Which of 12 crystals that contain indium has a formation energy of −0.93 eV/atom, within 0.03 eV/atom? To answer this, the formation energy is calculated for one candidate at a time with PET-OMAD-S+D3(BJ) in UPET 0.3.1. For all candidates, the mean atomic mass is known already, as listed here.

| candidate | structure | mean atomic mass (u) |
|---|---|---|
| AlGa2In3As6 | P-4m2 | 80.0 |
| Ga2InN3 | Cmc2_1 | 49.4 |
| GaIn2N3 | Cmc2_1 | 56.9 |
| GaIn2Sb3 | Imm2 | 110.8 |
| GaIn2P3 | Imm2 | 65.4 |
| Al2GaInN4 | P-42m | 36.8 |
| YAl2InN4 | R3m | 39.2 |
| In8Se5S3 | Cm | 88.1 |
| Al3In5P4N4 | P3m1 | 52.2 |
| AlInSbAs | Ima2 | 84.6 |
| Al3Ga2InAs3P3 | Cm | 54.4 |
| NaSrIn3P4 | P-43m | 64.3 |

Previous results show a trend within crystals that contain indium: a higher mean atomic mass mostly goes with a higher formation energy. The search uses this to choose. First in line is AlInSbAs. Its calculated formation energy is −0.09 eV/atom. Too high a result leads to Al2GaInN4, a candidate with a lower mean atomic mass (36.8 u). The calculation gives −0.91 eV/atom. This crystal is therefore the one sought, and the search ends.